Aim: find among 11 crystals of space group Pmm2 one whose volume per atom is 26.34 Å³, within 0.80 Å³. Candidates are run one by one with PET-MAD-S 1.6 in UPET. The mean atomic mass is available for all the candidates, as follows.

| candidate | mean atomic mass (u) |
|---|---|
| TiWC2 | 63.93 |
| SrZrTiPbO6 | 52.99 |
| SiC | 20.05 |
| Ti4V3MoN4 | 41.36 |
| BaNaLi4Si2 | 30.53 |
| KNaPbPN | 62.85 |
| ScInN2 | 46.95 |
| KNaAgI3 | 91.78 |
| Sn4Te2SeS | 105.13 |
| TaNbP2 | 83.95 |
| GaIn7As4P4 | 81.07 |

Earlier results for crystals of space group Pmm2 show that those with a higher mean atomic mass mostly have a larger volume per atom, which guides the choice here.

First up is SiC, which gives 10.56 Å³.

Below target, hence a candidate with a higher mean atomic mass: TiWC2, with 63.93 u, giving 10.54 Å³.

TiWC2 does not follow the rule of thumb: its result is further from the target. Mean atomic mass alone is not enough to guide the choice, and we go on. As the result is below the target, the next candidate should have a higher mean atomic mass. Sn4Te2SeS, at 105.13 u, comes out at 29.84 Å³.

The last two results, joined by a straight line, point to a mean atomic mass of about 97.66 u. Running KNaAgI3 (91.78 u), the nearest remaining, gives 38.88 Å³.

With KNaAgI3 the value moved away from the target rather than towards it, which shows that mean atomic mass is not the whole story. The search continues. Since that is too high, GaIn7As4P4 is run next for its lower mean atomic mass (81.07 u). It gives 26.30 Å³.

That matches the target of 26.34 Å³. Search closed after five runs.